# Choice of pressure for a target mean nearest-neighbour distance of Cu2ZnSnS4 (I-4)

Target: a mean nearest-neighbour distance of 2.28 Å for Cu2ZnSnS4 (I-4), within 0.01 Å. The pressure is varied, and each run is calculated with r2SCAN in VASP. Runs can be made at 0, 4, 8 and 16 GPa and at no other settings.

The first run, at 0 GPa, gives 2.32 Å. The value so far is too high. Since pressure usually brings the atoms closer together, the next setting is 4 GPa, which gives 2.29 Å. The run at 4 GPa gives 2.29 Å and meets the target of 2.28 Å, after two runs.